# Searching crystals of space group R3m for a wanted mean nearest-neighbour distance

I looked for a mean nearest-neighbour distance of 2.8951 Å, within 0.0400 Å, among 10 crystals of space group R3m. Each candidate was calculated in turn, using rev-vdW-DF2 in VASP 6.6.1.

Each candidate's mean atomic mass was already available:

```json
[
  {"candidate": "MnInPCl", "mean atomic mass (u)": 59.0},
  {"candidate": "Ge2Bi2Te5", "mean atomic mass (u)": 133.5},
  {"candidate": "AlGaAsN", "mean atomic mass (u)": 46.4},
  {"candidate": "GeBiSbSe4", "mean atomic mass (u)": 102.8},
  {"candidate": "TaS2", "mean atomic mass (u)": 81.7},
  {"candidate": "TiMnSe3", "mean atomic mass (u)": 67.9},
  {"candidate": "ScGe2SbTe5", "mean atomic mass (u)": 105.6},
  {"candidate": "B2TeC", "mean atomic mass (u)": 40.3},
  {"candidate": "Zn2TeSe", "mean atomic mass (u)": 84.3},
  {"candidate": "In3BiTe4Se2", "mean atomic mass (u)": 122.2}
]
```

For crystals of space group R3m, earlier results show a clear trend. A higher mean atomic mass usually means a larger mean nearest-neighbour distance. So I picked candidates with that in mind.

The first candidate was TiMnSe3. Its mean nearest-neighbour distance came out at 2.5362 Å. The result was below the target. So I went to a higher mean atomic mass and chose GeBiSbSe4 (102.8 u). That gave 2.8120 Å. A linear estimate from the last two results points to a mean atomic mass near 113.3 u. The closest remaining candidate is ScGe2SbTe5 (105.6 u). The result was 2.8841 Å. That matches 2.8951 Å within the tolerance. This is the one. It took three runs.